For SiC (wurtzite), we want the strain along [11-20] under uniaxial stress that gives a band gap of 1.86 eV within 0.01 eV. Calculations with PBEsol in VASP settle this. We can run the calculations at -2.25, -1.5, -0.75 and 0 %, and at no other settings.

The first run, at 0 %, gives 2.12 eV. Starting from an extreme setting gave a value that is too high. That leaves settings on one side only, and the next run, with -1.5 %, gives 1.95 eV.

A straight line through the two latest results hits the target at about -2.29 %. The closest setting is -2.25 %, with a result of 1.86 eV. That is within the tolerance, which ends the search after three runs.